The task was to find the biaxial strain in the (0001) plane at which the volume per atom of Si3Ge (P3m1) reached 19.64 Å³, within 0.10 Å³. This was answered with calculations using r2SCAN in VASP. Only the settings -3, -1.5, 0, +1.5 and +3 % were accessible to the calculations.

The first run, at 0 %, gave 20.68 Å³. The next setting followed from physics: stretching a crystal usually gives it more volume. As the value was too high, we ran -1.5 %, which gave 20.16 Å³. A linear estimate from the last two runs put the target at about -3.0 %, so we ran at -3 %, the closest setting available. It gave 19.65 Å³. This met the requirement, and no further runs were made.